Which of 11 crystals that contain molybdenum had a formation energy of −2.11 eV/atom, within 0.09 eV/atom? To find out, we calculated the formation energy of one candidate at a time, using PBE in the unnamed code.

For every candidate, the mean atomic mass was known in advance. It is given in the table below.

| candidate | mean atomic mass (u) |
|---|---|
| ZrMoN2 (R-3m) | 53.80 |
| TiMo (Cmmm) | 71.91 |
| CoMo (P4/mmm) | 77.44 |
| TiCo3Ru3Mo (Pm) | 77.98 |
| WMoO6 (P4mm) | 46.97 |
| TiNbMo2 (Heusler) | 83.17 |
| AuIrMo6 (Pm-3) | 120.61 |
| Rb2MoCl6 (Fm-3m) | 53.29 |
| LiTa2Mo (Heusler) | 116.20 |
| CsInWMoO8 (P3m1) | 54.63 |
| TaMoC2 (P4/mmm) | 75.23 |

From earlier results we knew that, for crystals that contain molybdenum, the formation energy mostly rose with the mean atomic mass. So when we needed a higher formation energy, we looked at candidates with a higher mean atomic mass. Our first calculation was for TiNbMo2, which gave −0.09 eV/atom. The last value was too high, so we looked for a lower mean atomic mass. With 46.97 u, WMoO6 fit, and it gave −2.04 eV/atom. This crystal met the target of −2.11 eV/atom within the tolerance, so we stopped.